### Selection of a crystal from crystals of three elements by its band gap

We search among 11 crystals of three elements for a crystal with a band gap of 2.8 eV, within 0.1 eV. We calculate the band gap for one candidate at a time with GLLB-SC in GPAW 26.7.0. The crystal structures come from a prior relaxation with PBEsol. For every candidate, the mean atomic mass is already known and appears in the table below.

| candidate | structure | mean atomic mass (u) |
|---|---|---|
| CsPbI3 | I4/mcm | 144.16 |
| Ge2SiN4 | R3m | 32.77 |
| BaSiN2 | Cmce | 48.36 |
| Ti3GeO8 | P2/m | 28.69 |
| GaAl3N4 | C2/m | 25.84 |
| AlInP2 | R3m | 50.94 |
| Zn2SeS | Pmc2_1 | 60.45 |
| Al3GaP4 | P-43m | 34.32 |
| Hf2SN2 | P-3m1 | 83.41 |
| Ga3As2P | Imm2 | 65.00 |
| BiSeCl | Pnma | 107.80 |

The choice of candidates follows a trend seen in earlier results for crystals of three elements. In these, a higher mean atomic mass usually comes with a smaller band gap. The first candidate is BaSiN2, whose band gap comes out at 5.6 eV. This is too high, so we turn to a crystal with a higher mean atomic mass: CsPbI3, with a mean atomic mass of 144.16 u, gives 2.4 eV. A lower mean atomic mass should raise the result, so we calculate BiSeCl, with 107.80 u, and find 2.8 eV. With this result inside the tolerance, the search identifies this crystal and concludes after three runs.